Searching crystals of space group Cmcm for a target Young's modulus

Goal: find which of 11 crystals of space group Cmcm comes to a Young's modulus of 216.32 GPa, within 8.00 GPa. I ran PET-MAD-S 1.6 in UPET, one candidate after another.

For each candidate, the mean nearest-neighbour distance from earlier calculations is as follows.

| candidate | mean nearest-neighbour distance (Å) |
|---|---|
| CsNaCl2 | 2.913 |
| NaY2CuS4 | 2.556 |
| HfTiCu2Ge2 | 2.562 |
| GaSb | 2.759 |
| Na2AgSb | 2.941 |
| Hf3AlC | 2.391 |
| CsY2CuS4 | 2.622 |
| RbPbI3 | 3.324 |
| Y2TlCuS4 | 2.585 |
| NaGaF4 | 1.954 |
| Zr2HfCN2 | 2.276 |

In earlier results for crystals of space group Cmcm, the Young's modulus is mostly lower when the mean nearest-neighbour distance is larger. This trend guides the choice.

The search starts at GaSb, whose Young's modulus is 56.10 GPa. To bring the value up I chose Zr2HfCN2, with a smaller mean nearest-neighbour distance (2.276 Å). It gives 362.72 GPa. A straight line through the last two results puts the target at a mean nearest-neighbour distance of about 2.507 Å. The nearest candidate left is NaY2CuS4 (2.556 Å), and it gives 83.55 GPa. Linear estimate: mean nearest-neighbour distance of about 2.423 Å. Nearest candidate left: Hf3AlC (2.391 Å), result 213.47 GPa. This is the crystal I was looking for, so the search ends here.